The aim of this search is to find the biaxial strain in the (001) plane at which the in-plane stress of Ga2In6Te3Se5 (Pm) reaches −0.755 GPa, within 0.100 GPa. Each run is a PBE+D3(BJ) calculation in VASP. No run can be made at settings other than -2, -1, +1 and +2 %.

A first run is made at +1 %. It gives 0.620 GPa.

The next setting follows from the fact that more stretching needs more tensile stress. Since the value so far is too high, the run is made at −1 %, and the result is −0.724 GPa.

This value matches −0.755 GPa within the tolerance, which ends the search.